The aim here is an effective hole mass of 0.190 mₑ for ZnHgSnS4 (I-4), accurate to 0.007 mₑ, and the setting to vary is the share of S replaced by Se. All runs use PBEsol in GPAW 26.7.0. It is worth stating the constraint explicitly: the only settings available for runs are 25, 50, 75 and 100 %.

At 25 %, the starting point, the result is 0.322 mₑ. With the first run at one end of the range and its value too high, there is only one direction left to search. 75 % comes next and yields 0.242 mₑ.

We are closer, though not yet there. Continuing to 100 %, we find 0.188 mₑ. This is within the tolerance, and the search is complete after three runs.